The task is to find the pressure at which the maximum zone-centre phonon frequency without LO shift of Rb2S (antifluorite) reaches 162.26 cm⁻¹, within 2.00 cm⁻¹. Each run is a PBEsol calculation in Quantum ESPRESSO. Calculations can be performed at 0, 1, 2 and 3 GPa only.

The initial run is made at 3 GPa and gives 185.97 cm⁻¹. With the first run at an end of the range and its value too high, only one direction is left to explore. The workflow continues with 2 GPa: 174.36 cm⁻¹. Drawing a straight line through the last two results puts the target near 1.0 GPa. The next run uses 1 GPa and gives 161.17 cm⁻¹. That lies within the tolerance, which ends the search.